**Which of the crystals that contain yttrium has the wanted band gap?**

We look for a crystal with a band gap of 3.28 eV, within 0.20 eV. There are 11 crystals that contain yttrium to choose from. Each candidate is calculated on its own, with PBEsol in VASP. The table below shows the formation energy for each candidate. These values come from earlier calculations.

```
candidate	formation energy (eV/atom)
LaY3O6 (P3m1)	-3.597
GdYGe2 (Amm2)	-0.948
YGaCu2O4 (Imm2)	-1.843
Li4YNbO6 (C2)	-2.674
YIn3C3 (P6_3/mmc)	0.467
YNbMo2 (P2/m)	0.329
YScAl2O6 (R32)	-3.363
LaYAl2O6 (Pmma)	-3.434
YPb3S4 (Pm-3m)	-0.844
YAl2BO6 (R32)	-2.758
YSc3AlInP6 (Pmm2)	-0.976
```

Earlier results for crystals that contain yttrium show a pattern. Those with a higher formation energy mostly have a smaller band gap. This guides our choice.

The first candidate is LaYAl2O6. The calculation gives 3.93 eV.

The value is above the target. So the next crystal should have a higher formation energy. Li4YNbO6 has -2.674 eV/atom, and it gives 3.48 eV.

This value is close enough to 3.28 eV. We have found our crystal.